Calculations with PBE in VASP were run to find the biaxial strain in the (001) plane that brought the strain normal to the plane of Ba2NbSnO6 (P4/mmm) to -0.976 % within 0.100 %. Runs were possible only at -1.5, -0.75, +0.75 and +1.5 %.

The starting point was -0.75 %. The result was 0.508 %. Because a crystal that is stretched in a plane usually gets thinner across it, and because the value so far was too high, the search continued with +1.5 %. This run gave -0.928 %. That value lay within the tolerance, and the search was closed.